We are given 15 films with (10-10) faces and need one with an ionisation energy of 3.9 eV, to within 0.1 eV. Candidates are calculated one by one using LDA in CP2K.

For each candidate, the band gap from earlier calculations is listed here.

```
candidate         crystal structure                     film  band gap (eV)
Pb4SeS3(10-10)                 R-3m                    3.6 Å          0.580
Cd3TeSe2(10-10)                   –  11 Å, Te at the surface          0.730
InN(10-10)                 wurtzite                   12.2 Å          0.222
Si5SnC6(10-10)                 P31m                   14.3 Å          1.737
AlGaCu2O4(10-10)              P-3m1                   10.1 Å          0.932
CdSe(10-10)                       –  11 Å, Se at the surface          1.096
Cs2ZrF6(10-10)                P-3m1                   10.7 Å          6.807
CdS(10-10)                NiAs type                    9.9 Å          0.629
SiC(10-10)                 wurtzite          8.0 Å, H-capped          2.915
CdCN2(10-10)                   R-3m                    6.1 Å          0.552
Ge(10-10)                  P6_3/mmc         10.4 Å, H-capped          0.745
Na3Bi(10-10)               P6_3/mmc                    4.7 Å          0.234
ZnS(10-10)                 wurtzite                    6.6 Å          2.367
ZnSe(10-10)                wurtzite                    6.9 Å          1.854
AlP(10-10)                 wurtzite                   10.0 Å          1.762
```

Here we rely on earlier results for films with (10-10) faces, in which a larger band gap mostly goes together with a higher ionisation energy. The first candidate is AlP(10-10), whose ionisation energy comes out as 5.8 eV. To bring the result down, the search picks a crystal with a smaller band gap: Na3Bi(10-10) (0.234 eV). It gives 2.9 eV. By a straight line through the two latest results, the target lies near a band gap of 0.761 eV. Trying Ge(10-10) (0.745 eV) gives 3.9 eV. With this crystal the search ends after three runs.